**Which of the crystals of three elements meets a set maximum zone-centre phonon frequency without LO shift**

Using VASP 6.6.1 with PBE+D3, we calculate the maximum zone-centre phonon frequency without LO shift of 15 crystals of three elements one at a time, until one reaches 822.5 cm⁻¹ within 30.0 cm⁻¹. From earlier calculations, the volume per atom of every candidate is already known:

```
candidate	structure	volume per atom (Å³)
Cd2TeSe	P3m1	31.6
SiGeSn2	P-4m2	28.7
BaSnO3	cubic perovskite	14.4
MgGeN2	P3m1	12.1
LiSbTe2	R-3m	27.9
Al3SbAs2	I-4m2	25.2
B2PN	Cm	9.7
InB3As4	P-43m	17.2
LiSbSe2	R-3m	22.8
Zn2AgAu	Heusler	15.7
Al2SeS	P-6m2	23.5
Cd2TeS	P-4m2	29.8
GaInSe2	P6_3mc	27.5
Al3InAs4	P-43m	24.4
Mg3ZnSe4	Cmmm	20.0
```

Among crystals of three elements, a larger volume per atom has mostly gone with a lower maximum zone-centre phonon frequency without LO shift in earlier results, and the search uses this as a guide. Starting from Al3SbAs2, the calculated maximum zone-centre phonon frequency without LO shift is 364.6 cm⁻¹. Below target, so we choose a smaller volume per atom. MgGeN2 (12.1 Å³) gives 804.0 cm⁻¹. That matches the target of 822.5 cm⁻¹, and the search among crystals stops here.